Finding a crystal with a target extinction coefficient at 589 nm among crystals that contain tin

The task is to find an extinction coefficient at 589 nm of 5.104, within 0.200, among 10 crystals that contain tin. Candidates are calculated one at a time using r2SCAN in VASP 6.6.1.

Earlier calculations already provide the band gap for every candidate, listed here.

```
candidate,band gap (eV)
ZnBeSn2As4 (I-42m),0.47
Sn3Te2Se (I4/mmm),0.00
Pd3Sn (Cu3Au type),0.00
MgAg2SnSe4 (I-4),0.74
Cu2ZnSnSe4 (I-42m),0.00
GeSnP2 (I-42d),0.00
CoNi6Sn (P4/mmm),0.00
Ag3Au3Sn2 (Pmn2_1),0.00
Ni6PtSn (P4/mmm),0.00
SrSnO3 (I4/mcm),2.49
```

The choice is guided by earlier results for crystals that contain tin: where the band gap is larger, the extinction coefficient at 589 nm is mostly lower. Starting with MgAg2SnSe4, we obtain 1.128. Since the value is below the target, we turn to Sn3Te2Se, with a smaller band gap of 0.00 eV. It returns 5.156. This is within the tolerance, so this crystal is the one sought.